Which of 15 bismuth-doped crystals has a substitution energy of 4.5 eV, within 0.2 eV? The substitution energy is calculated for one candidate at a time with r2SCAN+D3(BJ) in the unnamed plane-wave code.

Values of the change in volume per atom, known from earlier calculations, are listed for all candidates below.

| candidate | crystal structure | defect | change in volume (%) |
|---|---|---|---|
| In2S3 | R-3c | Bi-doped, cell of 40 atoms | 1.5 |
| Ta2Sn3Se10 | C2/m | Bi-doped, cell of 30 atoms | 1.3 |
| HfSe2 | CdI2 type | Bi-doped, cell of 27 atoms | 0.9 |
| SrZrO3 | Pnma | Bi-doped, cell of 40 atoms | 1.4 |
| ZrMo3Te8 | Pm | Bi-doped, cell of 24 atoms | 0.5 |
| Si3SnO8 | Immm | Bi-doped, cell of 48 atoms | 2.0 |
| HfS3 | P2_1/m | Bi-doped, cell of 32 atoms | 2.8 |
| Ta2W2TeS7 | P3m1 | Bi-doped, cell of 36 atoms | 0.4 |
| MoS2 | R3m | Bi-doped, cell of 36 atoms | 3.8 |
| W2Mo2Te5Se3 | Pm | Bi-doped, cell of 24 atoms | -0.4 |
| ZrTe2 | CdI2 type | Bi-doped, cell of 27 atoms | -1.0 |
| Ga3Se2S | P3m1 | Bi-doped, cell of 36 atoms | 2.0 |
| W2Mo2Te7Se | Pm | Bi-doped, cell of 24 atoms | -1.1 |
| Ga2TeS2 | I4_1md | Bi-doped, cell of 40 atoms | 0.2 |
| BaAu2SnS4 | C222_1 | Bi-doped, cell of 32 atoms | 0.3 |

For bismuth-doped crystals, previous results indicate that the substitution energy is mostly higher where the change in volume per atom is larger. The choice of candidates is guided accordingly.

For the first candidate, Bi-doped MoS2, the substitution energy comes out as 6.0 eV. The last value being too high, Bi-doped HfS3 follows, with a smaller change in volume per atom of 2.8 %. It returns 4.5 eV. Since the value is sufficiently close to the target of 4.5 eV, this is the crystal that was being looked for. The search required two runs.